**Finding the biaxial strain in the (10-10) plane at which Mg2TiSiO6 (R3) reaches a target effective electron mass**

The question is which biaxial strain in the (10-10) plane gives Mg2TiSiO6 (R3) an effective electron mass of 2.081 mₑ, with a tolerance of 0.009 mₑ. LDA calculations in SIESTA 5.4.2 settle it. The crystal structures were relaxed beforehand with r2SCAN. Only the settings -1.6, -0.8, 0, +0.8 and +1.6 % are available for calculation, and no values in between can be run.

First, 0 %: the run gives 2.041 mₑ. Too low, but the direction is not yet clear from a single run. A second run at -0.8 % gives 2.056 mₑ. A straight line through the last two runs reaches the target at about -2.13 %. The nearest available setting, -1.6 %, gives 2.101 mₑ. No setting reaches the target. The neighbouring settings -1.6 % and -0.8 % bracket 2.081 mₑ, but neither result is within the tolerance. The closer one is -1.6 %, at 2.101 mₑ, and a straight line between the two results would reach the target at about -1.24 %.